At which share of Mg replaced by Zn does the volume per atom of MgO (rock salt) reach 9.770 Å³, within 0.020 Å³? Calculations with PBEsol in VASP 6.6.1 answer this. Calculations are available only at the following settings: 0, 25, 50, 75 and 100 %.

A first run at 25 % yields 9.447 Å³. The result is too low, but one run says nothing about the direction. A second run at 50 % gives 9.560 Å³. If we draw a straight line through the last two results, it meets the target near 96 %. We run at 100 %, the closest setting available, and obtain 9.761 Å³. This lies close enough to the target, and we stop here.